Finding a suitable ionisation energy among films with (010) faces that contain arsenic

Among 9 films with (010) faces that contain arsenic, the aim was to find one with an ionisation energy of 5.288 eV, within 0.020 eV. Each candidate was calculated separately with HSE06@PBE in GPAW 26.7.0. For the geometry, structures that had previously been relaxed with PBEsol were used. Earlier calculations had given the band gap for each candidate, as shown in the following table.

| candidate | crystal structure | film | band gap (eV) |
|---|---|---|---|
| AlIn2As3(010) | Imm2 | 18.9 Å | 1.4 |
| Al2GaAs3(010) | Imm2 | 6.0 Å | 0.9 |
| Ga5AsP4(010) | Cm | 3.9 Å | 2.5 |
| AlGa4InAs2P4(010) | Cm | 11.9 Å | 1.5 |
| Al2AsP(010) | Pmc2_1 | 13.6 Å | 2.0 |
| Ga4InAs2P3(010) | Cm | 4.0 Å | 2.4 |
| Ga3As2P(010) | Imm2 | 11.8 Å | 1.6 |
| Sr3As4(010) | Fdd2 | 4.4 Å | 1.7 |
| Ga3InAs2P2(010) | Cm | 10.0 Å | 1.5 |

Among films with (010) faces that contain arsenic, a larger band gap had mostly come with a higher ionisation energy in earlier results, so this trend was followed when picking candidates.

For the first candidate, Ga3InAs2P2(010), the ionisation energy was 5.474 eV.

To bring the value down, a candidate with a smaller band gap was needed. The choice was AlIn2As3(010), at 1.4 eV, and its result was 5.290 eV.

This was the crystal that was being looked for, so the search ended.